This section reports on a search for the share of Cd replaced by Hg at which Mg2Cd3Te5 (I-4m2) attains a lattice parameter a of 4.600 Å, with a tolerance of 0.001 Å. All runs use PBEsol in the unnamed code. Calculations can be carried out only at the following settings: 0, 16.7, 66.7, 83.3 and 100 %.

The initial run was made at 16.7 % and produced 4.584 Å.
To determine the direction of change, given that the value is too low, a second run was made at 66.7 %. It produced 4.593 Å.
The last step went in the right direction but not far enough, so the next run was made further on, at 83.3 %. It gave 4.597 Å.
A linear estimate from the last two results places the target at about 96 %. The run was made at 100 %, the closest setting available, and yielded 4.600 Å.
The result is within the tolerance, so no further runs are required.